# Dependence of the mean nearest-neighbour distance of SiC (zinc blende) on share of C replaced by Ge

The aim is the share of C replaced by Ge giving SiC (zinc blende) a mean nearest-neighbour distance of 2.1731 Å, within 0.0300 Å, found by PBE calculations in Quantum ESPRESSO. Results are available solely for 0, 25, 50, 75 and 100 %.

A first calculation at 50 % yields 2.0829 Å. This is too low, and the direction is not yet known, so a second run is made at 75 %, giving 2.1650 Å. This meets the target within the tolerance and concludes the search.